# Search among crystals of space group Amm2 for a chosen band gap

The aim is to find, among 13 crystals of space group Amm2, a crystal whose band gap is 1.37 eV to within 0.20 eV. The band gap was computed with HSE06 in VASP, one candidate at a time. Before these calculations, the structures were relaxed with a different method, PBEsol.

For all candidates, the mean atomic mass is already known. The values are given in the following table.

```json
[
  {"candidate": "Mg2SeSO8", "mean atomic mass (u)": 24.0},
  {"candidate": "CdGeP2", "mean atomic mass (u)": 61.7},
  {"candidate": "ZnCoCu4Pb2Se8", "mean atomic mass (u)": 89.0},
  {"candidate": "BaSrZr2O6", "mean atomic mass (u)": 50.3},
  {"candidate": "Zn2Pb6Te5Se3", "mean atomic mass (u)": 140.6},
  {"candidate": "RbNbS3", "mean atomic mass (u)": 54.9},
  {"candidate": "KYHf2O6", "mean atomic mass (u)": 58.1},
  {"candidate": "Cu6BiSbTe8", "mean atomic mass (u)": 108.3},
  {"candidate": "Al2Ga2As3P", "mean atomic mass (u)": 56.1},
  {"candidate": "ZrHfTi2O8", "mean atomic mass (u)": 41.1},
  {"candidate": "BaZr2PbO6", "mean atomic mass (u)": 62.3},
  {"candidate": "MgZnCd2O4", "mean atomic mass (u)": 47.3},
  {"candidate": "Cs2SnPbBr5Cl", "mean atomic mass (u)": 102.7}
]
```

For crystals of space group Amm2, earlier results indicate that the band gap is mostly smaller where the mean atomic mass is higher. The choice of candidates follows this trend. For the first candidate, BaSrZr2O6, the calculation yields a band gap of 4.82 eV. This is too high, so the next candidate should have a higher mean atomic mass. We chose Cs2SnPbBr5Cl, with a mean atomic mass of 102.7 u, which gives 1.35 eV. That matches the target of 1.37 eV, so this is the crystal sought, found after two runs.